# Finding the strain along [010] under uniaxial stress that gives MgSn2O5 (Cmcm) a chosen volume per atom

We want to know at which strain along [010] under uniaxial stress the volume per atom of MgSn2O5 (Cmcm) reaches 13.10 Å³, within 0.01 Å³. We answer this with PBEsol calculations in GPAW. Runs are available at -1, 0, +1 and +2 % and at no other settings.

We begin at 0 % and obtain 13.04 Å³. The value obtained so far is too low. Since stretching a crystal usually gives it more volume, the next run uses +2 %, which gives 13.15 Å³. From the last two results, a linear estimate places the target at roughly +1.1 %. The run at +1 %, the nearest available setting, yields 13.10 Å³. The result is close enough to the target of 13.10 Å³, and no further runs are needed.

For reference, the runs are listed below in the order in which they were made.

```
strain (%)  volume per atom (Å³)
0                          13.04
2                          13.15
1                          13.10
```